Using PBEsol in GPAW, we search for the biaxial strain in the (001) plane that gives KNaMgF4 (I4mm) a density of 2.80 g/cm³, within 0.01 g/cm³. At settings other than -3.6, -2.4, -1.2 and 0 %, no runs could be done.

The first run, at -1.2 %, gives 2.85 g/cm³. Up to this point the value was too high. It is known that stretching a crystal usually lowers its density, so the search moved to 0 % and obtained 2.80 g/cm³. This is within the tolerance, so the search ended after two runs.